Matching a target volume per atom of K2TaCl6 (Fm-3m) through adjustment of the strain along [110] under uniaxial stress

The aim is to determine the strain along [110] under uniaxial stress at which the volume per atom of K2TaCl6 (Fm-3m) reaches 25.83 Å³ to within 0.02 Å³. The question is addressed through calculations with PBEsol in GPAW. Runs were possible at 0, +1, +2 and +3 % only, and the discussion below is confined to these settings.

Beginning at 0 %, the first run returns 25.72 Å³. At +2 %, the calculation gives 25.94 Å³. This setting was selected because the preceding value was too low and because stretching a crystal usually gives it more volume. Linear estimation from the two latest runs suggests a setting of about +1.0 %. The nearest available choice, +1 %, is calculated next and yields 25.83 Å³. This lies within the tolerance, and the search therefore ends after three runs.